At what pressure does the elastic constant C12 of Ru (hcp) reach 178.4 GPa, to within 0.6 GPa? We answer this with calculations using PET-OMAD-S in UPET. The choice is restricted to 0, 1.5, 3 and 4.5 GPa, since these are the only settings at which a run can be made.

At 0 GPa, the starting point, the result is 177.1 GPa.

Starting at an end of the range gave a value that was too low. That leaves a single direction to search in, and the next choice is 1.5 GPa. It yields 180.0 GPa. Between 0 GPa and 1.5 GPa the result passes 178.4 GPa, but there is no setting in between to try, and neither end lies close enough. We report 0 GPa as the closest, with 177.1 GPa. A linear estimate places the target near 0.7 GPa.